The search covers 13 crystals that contain tungsten and looks for a formation energy of -0.50 eV/atom within 0.03 eV/atom. Each candidate is calculated in turn with rev-vdW-DF2 in Quantum ESPRESSO. Each candidate is listed with its known mean atomic mass:

| candidate | mean atomic mass (u) |
|---|---|
| ReWTe3Se (P3m1) | 138.6 |
| W2Mo2Te6SeS (Pm) | 119.7 |
| TiWMo2S8 (P-6m2) | 56.7 |
| TaWMo2Te8 (P3m1) | 131.5 |
| WTeSe (Pnnm) | 130.1 |
| W3MoTeSe2S5 (Pm) | 91.1 |
| WMo3Te6SeS (Pm) | 112.4 |
| W3MoTe8 (Imm2) | 139.0 |
| W3MoSe8 (Pmm2) | 106.6 |
| Ta2W2Te7S (Cm) | 137.9 |
| ReWSe2S2 (P-6m2) | 98.7 |
| TaWSe3S (P3m1) | 105.6 |
| PtWS4 (C2/m) | 84.5 |

Within crystals that contain tungsten, candidates with a higher mean atomic mass have mostly shown a higher formation energy in earlier results, which directs the selection.

1. ReWTe3Se comes first and gives 0.05 eV/atom.
2. Since the value is too high, the next candidate is ReWSe2S2, whose mean atomic mass is lower (98.7 u). Result: -0.49 eV/atom.

The crystal therefore meets the target -0.50 eV/atom, which completes the search.